### Finding the strain along [0001] under uniaxial stress that gives GaInAsN (P3m1) the wanted volume per atom

The aim is to find the strain along [0001] under uniaxial stress at which GaInAsN (P3m1) reaches a volume per atom of 18.96 Å³, to within 0.02 Å³. We use PBEsol calculations, run in VASP. The settings we can compute are limited to 0, +1, +2 and +3 %.

The starting point is 0 %, with a result of 18.85 Å³. So far the result is too low. We know that stretching a crystal usually gives it more volume, and that points the search toward +2 %. The run with +2 % gave 19.06 Å³. Following a straight line through the last two runs, the target falls at about +1.0 %. So the next run is at +1 %, the nearest available setting, giving 18.95 Å³. With that, the result is within the tolerance and the search is done.